### Looking through films with (11-20) faces to match a required electron affinity

Among 12 films with (11-20) faces, the aim was to find one with an electron affinity of 4.54 eV, within 0.08 eV. Each candidate was calculated separately with LAK in VASP. All crystals had first been relaxed with PBEsol, and these structures were then used for the calculations.

The table below lists the band gap of each candidate, taken from earlier calculations.

\begin{tabular}{lrrr}
\hline
candidate & crystal structure & film & band gap (eV) \\
\hline
Li4PCl(11-20) & R-3m & 10.5 Å & 1.6 \\
AlGaSbAs(11-20) & P3m1 & 6.2 Å & 0.6 \\
Mg3P2(11-20) & P-3m1 & 10.3 Å & 1.5 \\
B2PN(11-20) & R3m & 8.7 Å & 0.7 \\
CaMgTe2(11-20) & P3m1 & 9.5 Å & 3.0 \\
InAgO2(11-20) & R-3m & 9.9 Å & 0.9 \\
Be3Si3SbP5(11-20) & – & 11 Å, Sb at the surface & 0.6 \\
GaInP2(11-20) & R3m & 8.0 Å & 1.8 \\
AlBN2(11-20) & P3m1 & 5.7 Å & 2.7 \\
ScTlSe2(11-20) & R-3m & 3.9 Å & 2.4 \\
ZnHg4Se5(11-20) & R3m & 4.3 Å & 1.6 \\
MgZnCd3Te5(11-20) & R3m & 6.8 Å & 2.1 \\
\hline
\end{tabular}

Among films with (11-20) faces, a larger band gap had mostly come with a smaller electron affinity in earlier results, so this trend was followed when picking candidates.

The first candidate was ScTlSe2(11-20), with a calculated electron affinity of 3.39 eV. To bring the value up, a candidate with a smaller band gap was needed. The choice was InAgO2(11-20), at 0.9 eV, and its result was 4.36 eV. The value was too low. The next candidate therefore had a smaller band gap: B2PN(11-20), with 0.7 eV, which gave 4.31 eV. For B2PN(11-20), the result went the wrong way, against the rule of thumb. The band gap was therefore not the whole story, and the search continued. Since the result was below the target, I moved to a smaller band gap and took AlGaSbAs(11-20) (0.6 eV). This gave 4.54 eV. Since this was close enough to 4.54 eV, this crystal was the one looked for and the search ended after four runs.